We search 9 crystals of space group R3m for a maximum zone-centre phonon frequency without LO shift of 434 cm⁻¹, within 10 cm⁻¹. Candidates are calculated one by one with PBEsol in the unnamed code. The bulk modulus of every candidate is known from earlier calculations. The table lists them.

```
candidate   bulk modulus (GPa)
AlGa2In2P5                  76
ZnSe                        65
Ga3In2Sb5                   47
Mg2Zn3SeS4                  66
AlGa3InAs5                  66
AlGaPN                     116
MgAlInO4                   166
AlGa3InSb5                  49
AlGa3InP5                   80
```

In crystals of space group R3m, a higher bulk modulus tends to come with a higher maximum zone-centre phonon frequency without LO shift. Earlier results show this, and it steers the next pick. The first calculation, for AlGa3InP5, gives a maximum zone-centre phonon frequency without LO shift of 450 cm⁻¹. We need to come down, so we choose AlGa2In2P5, whose bulk modulus is lower, at 76 GPa. This gives 437 cm⁻¹. This is the crystal we looked for.